Finding a crystal with a given effective electron mass among crystals that contain lanthanum

Here it is shown how one of 11 crystals that contain lanthanum can be found with an effective electron mass within 0.03 mₑ of 0.35 mₑ. Each calculation is made with PBEsol in Quantum ESPRESSO 7.5 and covers a single candidate.

Earlier calculations have provided the band gap of all candidates. They are collected in the following table.

| candidate | structure | band gap (eV) |
|---|---|---|
| LiLa4AuO8 | Cmmm | 1.8 |
| La4MgZnO8 | Cmmm | 1.4 |
| LaMgScO4 | I4mm | 2.7 |
| LiLaTe2O8 | I-4 | 2.2 |
| LaCO | C2/m | 2.9 |
| KLaTi2O6 | Pmm2 | 1.9 |
| La2SO2 | P-3m1 | 3.0 |
| KLaTe2 | R-3m | 1.5 |
| La2CuAgSe4 | Pma2 | 0.9 |
| La4SiO8 | C2/m | 2.7 |
| La2AlGaO6 | R-3 | 4.3 |

Among crystals that contain lanthanum, a larger band gap has mostly been found together with a larger effective electron mass in earlier results. The search is guided by this rule.

The search is started with La4MgZnO8. Its effective electron mass comes out as 0.55 mₑ. A smaller band gap should bring the value down, so La2CuAgSe4 is chosen, with 0.9 eV. Its result is 0.35 mₑ. Since the result is close enough to the target, 0.35 mₑ, this crystal is taken as the answer.